Dependence of the transverse speed of sound of ZnHg2Te3 (Imm2) on the share of Te replaced by S and choice of a working point

At which share of Te replaced by S does the transverse speed of sound of ZnHg2Te3 (Imm2) reach 1.581 km/s, within 0.010 km/s? This is answered by calculations with PET-MAD-S 1.6 in UPET 0.3.1. Within this protocol, a run can be made at each of 0, 33.3, 66.7 and 100 %, and at no setting outside this list.

The first run, at 33.3 %, gives 1.554 km/s. The value is too low so far. To learn how it responds, the next run is at 66.7 %, giving 1.582 km/s. This value satisfies the tolerance, so the protocol stops at this point. If the runs are interpolated, the setting for exactly 1.581 km/s comes out at roughly 65.5 %.